Which uniaxial strain along z gives CdGa2Te4 (I-4) a volume per atom of 32.12 Å³? A deviation of up to 0.05 Å³ is accepted. The volume per atom is calculated with PBEsol in the unnamed plane-wave code. Only 0, +0.75, +1.5, +2.25 and +3 % are open to calculation.

The first setting tried is 0 %. It yields 31.38 Å³.

Current value: too low. Because stretching a crystal usually gives it more volume, we move to +0.75 %. Result: 31.62 Å³.

A straight line through the last two runs reaches the target near +2.31 %. The nearest available setting is +2.25 %, which gives 32.09 Å³.

This is within the tolerance. The search ends.